The task is to find the biaxial strain in the (100) plane at which Si3Ge3N8 (Pm) has a volume per atom of 11.665 Å³, to within 0.020 Å³. The calculations use PET-OMat-S in UPET 0.3.1. Only the following settings are available for runs: -1.5, -0.75, 0, +0.75 and +1.5 %.

We begin at 0 % and obtain 11.623 Å³. Our current result is too low. We know that stretching a crystal usually gives it more volume, and this tells us to move to +1.5 %. There the value is 11.839 Å³.

Between 0 % and +1.5 % the value must pass the target. Trying +0.75 %, we get 11.731 Å³. We are left with two neighbouring settings, 0 % and +0.75 %, whose results bracket the target of 11.665 Å³ without either falling within the tolerance. The closer result belongs to 0 %: 11.623 Å³. A straight line through both results meets the target at about +0.29 %.